Problem: at which biaxial strain in the (001) plane does the mean nearest-neighbour distance of W4SeS7 (Pm) reach 2.4187 Å, within 0.0007 Å? We answer this with calculations using GFN1-xTB in tblite 0.8.0. Only the settings -2.4, -1.6, -0.8 and 0 % are available for the calculations.

Step 1: run at 0 %. The value is 2.4239 Å. We have a value that is too high. It is known that stretching a crystal usually moves its atoms apart. That points the search toward -0.8 %. With -0.8 % we obtain 2.4190 Å. This is within the tolerance. The search ends here.